**Which biaxial strain in the (001) plane gives In3AsP2 (Pmm2) the wanted density?**

Here I looked for the biaxial strain in the (001) plane that gives In3AsP2 (Pmm2) a density of 4.96 g/cm³, allowing a deviation of 0.01 g/cm³. All runs used r2SCAN in VASP 6.6.1. Since the calculations can only be done at -2, -1, 0, +1 and +2 %, the question really comes down to which of these settings gets closest.

I started at +2 %, which gives 4.92 g/cm³. The current result is too low, and stretching a crystal usually lowers its density. Putting those two together, the next setting to try was 0 %. It gave 5.00 g/cm³. The last two points, joined by a straight line, hit the target at about +1.0 %. The nearest setting to that is +1 %, which comes out at 4.96 g/cm³. This result is within the tolerance, which ends the search.